I searched for the biaxial strain in the (001) plane at which the density of Ge2BiSbTe5 (Cm) is 6.642 g/cm³, give or take 0.010 g/cm³, using PBEsol in CP2K. Keep in mind that the calculations can only be done at -2.25, -1.5, -0.75 and 0 %.

First I tried 0 % and got 6.492 g/cm³.

With the current value too low, and given that stretching a crystal usually lowers its density, the sensible next step was −0.75 %. It produced 6.569 g/cm³.

A straight line through the last two runs reaches the target at about −1.46 %. The nearest setting available is −1.5 %, which gave 6.646 g/cm³.

Since that falls inside the tolerance, no further runs were needed. In total it took three runs.